Among 11 films that contain mercury, which one reaches an ionisation energy of 5.569 eV, within 0.030 eV? We calculate the ionisation energy with PBEsol in the unnamed code, candidate by candidate. For each candidate, earlier calculations provide the mean nearest-neighbour distance. These values are collected below.

| candidate | crystal structure | film | mean nearest-neighbour distance (Å) |
|---|---|---|---|
| Cd3HgGe4N8(010) | – | 14 Å, Hg at the surface | 1.928 |
| ZnCd3HgTe5(010) | Cm | 4.5 Å | 2.672 |
| Cd4HgTe4Se(100) | Imm2 | 6.8 Å | 2.707 |
| Zn2Cd2HgS5(11-20) | R3m | 6.0 Å | 2.371 |
| GaHgSbTe(11-20) | R3m | 6.6 Å | 2.656 |
| MgZnHgTe3(11-20) | P3m1 | 11.2 Å | 2.681 |
| Zn2CdHg3Se3S3(10-10) | P31m | 12.4 Å | 2.407 |
| Cd3Hg2SeS4(100) | I-4m2 | 4.2 Å | 2.461 |
| Zn3Hg2SeS4(11-20) | – | 8 Å, Se at the surface | 2.350 |
| Hg3SeS2(010) | Cm | 12.6 Å | 2.512 |
| CdHg4S5(11-20) | R3m | 4.1 Å | 2.450 |

We know something from earlier results. In films that contain mercury, the ionisation energy is mostly lower when the mean nearest-neighbour distance is larger. The search uses this.

1. The search begins with Cd3HgGe4N8(010), which gives 5.920 eV.
2. The last result is too high. So the next candidate has a larger mean nearest-neighbour distance: Zn3Hg2SeS4(11-20), at 2.350 Å. It gives 5.776 eV.
3. Too high. The next choice is Cd3Hg2SeS4(100), whose mean nearest-neighbour distance is larger, at 2.461 Å. Its result is 5.508 eV.
4. Drawing a straight line through the last two results gives about 2.436 Å for the mean nearest-neighbour distance. Of those left, CdHg4S5(11-20) (2.450 Å) is nearest: 5.577 eV.

The target was 5.569 eV. This crystal meets it, so the search stops here.